The question considered is which number of layers brings the minimum direct gap of MoS2 (R3m) to 2.447 eV, with a tolerance of 0.010 eV. It is answered by HSE06@PBE calculations in GPAW. The crystal structures were relaxed beforehand with PBE+D3(BJ). Calculations are available only at the following settings: 1, 2, 3 and 4 layers.

At 3 layers, the initial calculation yields 2.280 eV. The value is too low, and a single point does not indicate the direction of change. A second run at 4 layers gives 2.200 eV. As the previous step increased the distance from the target, the next run is at 2 layers, on the opposite side. It yields 2.358 eV. Continuing in the same direction, the calculation at 1 layer gives 2.445 eV. This value lies within the tolerance of the target, and the search stops after four runs.